## Finding a crystal with a chosen band gap among crystals of three elements

The task is to find, among 12 crystals of three elements, one whose band gap is 3.1 eV to within 0.1 eV. Each candidate is calculated in turn with LDA in ABINIT 10.8.3.

Before starting, it helps to look at what is already known. The mean nearest-neighbour distance of each candidate has been calculated before and is given below.

| candidate | structure | mean nearest-neighbour distance (Å) |
|---|---|---|
| NaRhO2 | R-3m | 2.11 |
| TaNbC2 | R-3m | 2.20 |
| GaAlN2 | P3m1 | 1.89 |
| CaAuBi | half-Heusler | 2.93 |
| HfSiO4 | Cmmm | 1.83 |
| In3P2N | I-4m2 | 2.35 |
| YNiSb | half-Heusler | 2.69 |
| NaTaO3 | P4/mbm | 2.06 |
| ZnAgSb | half-Heusler | 2.72 |
| Al3P2N | I-4m2 | 2.14 |
| GaIn3P4 | P-43m | 2.42 |
| Li2SO3 | Cc | 1.66 |

The search is guided by a trend seen in earlier results for crystals of three elements, where a larger mean nearest-neighbour distance mostly goes with a smaller band gap.

We start with Al3P2N. Its band gap is 0.8 eV. That is too low, so we turn to a crystal with a smaller mean nearest-neighbour distance: Li2SO3, with 1.66 Å. It gives 4.7 eV. Fitting a straight line through the last two points, we aim for a mean nearest-neighbour distance of about 1.86 Å. That leads us to GaAlN2 (1.89 Å), which gives 3.1 eV. This result agrees with 3.1 eV within the tolerance, and the search ends with this crystal after three runs.